A search was made for the biaxial strain in the (100) plane at which the minimum direct gap of CdBiS2Cl (Pnma) equals 2.04 eV to within 0.01 eV, using PBE as implemented in Quantum ESPRESSO. The atomic positions and cell shapes had been optimized beforehand with PBEsol. Calculations are available only at -3, -2, -1 and 0 %, so the search is confined to these settings.

A first run at -3 % produces 2.14 eV. With the first run placed at one end of the range of settings and its result too high, the remaining candidates all lay on one side, and the following run, at -1 %, gave 2.04 eV. This lies within the tolerance, and the search ended there.